The task is to find the pressure at which PtSe2 (CdI2 type) has a lattice parameter c of 4.7623 Å. A result within 0.0050 Å counts. We use PBE+D3(BJ) in VASP. Keep in mind that we cannot pick any setting we like. Runs exist for 0, 0.5, 1, 1.5 and 2 GPa and nothing else.

We start at 0 GPa. The result is 4.8176 Å.

So far the value is too high. Since pressure usually shortens the lattice parameters, the search moves to 1 GPa. That run gives 4.7594 Å.

That is within the tolerance, so the search ends.